Which of 13 crystals of three elements has an elastic constant C12 of 68.5 GPa within 5.0 GPa? The elastic constant C12 is calculated with MACE-MPA-0 in MACE, one candidate at a time.

Values of mean nearest-neighbour distance for all candidates, taken from earlier calculations, are as follows.

```
candidate          mean nearest-neighbour distance (Å)
Ni2CuSn (F-43m)                                 2.5902
Al6Co5Rh (P4/mmm)                               2.4837
Hf2WC3 (I4/mmm)                                 2.2396
GdYO2 (R3m)                                     2.2717
BaAu4P2 (R-3m)                                  2.7290
LaGdO3 (P3m1)                                   2.3651
TiVC (P4/nmm)                                   2.0344
TiNbN2 (P-3m1)                                  2.1623
WMo3N4 (P-3m1)                                  2.1596
Sc3In2N5 (R-3m)                                 2.2781
TiTaCo2 (P4/mmm)                                2.6206
YTaN2 (P6_3/mmc)                                2.2646
TaWSi2 (P4/mmm)                                 2.5015
```

Previous results for crystals of three elements link a larger mean nearest-neighbour distance mostly to a lower elastic constant C12, and the choice is based on this.

1. For the first candidate, LaGdO3, the elastic constant C12 is 127.8 GPa.
2. Being too high, the result calls for a larger mean nearest-neighbour distance. Ni2CuSn, with 2.5902 Å, gives 154.0 GPa.
3. Ni2CuSn moved away from the target despite the rule of thumb, showing that the mean nearest-neighbour distance does not decide alone. The search continues. Since the result is too high, we turn to a larger mean nearest-neighbour distance and take BaAu4P2 (2.7290 Å). It gives 67.8 GPa.

It is thus the crystal sought, identified after three runs.